**Target surface energy: a search over films with (11-20) faces**

Which of 11 films with (11-20) faces has a surface energy of 2.0 J/m², within 0.1 J/m²? The surface energy is calculated one candidate at a time with PET-OMat-S in UPET.

The following table gives the mean nearest-neighbour distance of every candidate. The values come from earlier calculations.

```
candidate        crystal structure    film  mean nearest-neighbour distance (Å)
SrZrBi2(11-20)                R-3m   6.5 Å                               3.0561
CoAg(11-20)                WC type   8.0 Å                               2.4834
Ni2Cu5(11-20)                 R-3m   5.1 Å                               2.4333
GaInAs2(11-20)                P3m1   6.2 Å                               2.5214
CoCu(11-20)                WC type   8.6 Å                               2.3956
Si2GeC(11-20)                 P3m1   7.0 Å                               1.9892
MoC(11-20)                 WC type   8.7 Å                               2.1199
AlGaInN3(11-20)               P3m1   8.2 Å                               1.9226
Al2CoCu3(11-20)               R-3m   5.8 Å                               2.3533
BN(11-20)                 wurtzite  11.5 Å                               1.5216
PbTe(11-20)              NiAs type  11.2 Å                               3.1829
```

Earlier results for films with (11-20) faces show that those with a larger mean nearest-neighbour distance mostly have a lower surface energy. This guides the choice. A first calculation on MoC(11-20) gives 3.5 J/m². The value is above the target, so we pick a larger mean nearest-neighbour distance. SrZrBi2(11-20) has 3.0561 Å and gives 0.6 J/m². Linear estimate: a mean nearest-neighbour distance of about 2.6041 Å. Nearest candidate left: GaInAs2(11-20), with 2.5214 Å. Result: 0.4 J/m². GaInAs2(11-20) did not follow the expected trend. Its result moved away from the target, so the mean nearest-neighbour distance does not explain everything. The search continues. To bring the value up, a crystal with a smaller mean nearest-neighbour distance is chosen. This is CoCu(11-20) (2.3956 Å), which gives 2.0 J/m². This is the crystal sought. The search ends after four runs.